The task is to determine the biaxial strain in the (001) plane that brings the minimum direct gap of MnO2 (rutile) to 0.366 eV within 0.010 eV. All runs use LDA+U in the unnamed code. The geometries used here come from an earlier relaxation with PBEsol. The accessible settings are limited to -1.5, -1, -0.5 and 0 %.

Starting at −0.5 %, the calculation gives 0.341 eV.

This is below the target. One run does not show which direction to go, so a second run is made at −1.5 %. It gives 0.458 eV.

The target lies between the results at −1.5 % and −0.5 %, so the next run is at −1 %, between the two. It gives 0.399 eV.

The results for the adjacent settings −1 % and −0.5 % enclose 0.366 eV, yet each lies outside the tolerance. The closest result belongs to −0.5 % and amounts to 0.341 eV. Joining the two results by a straight line gives an estimate of about −0.72 % for the target.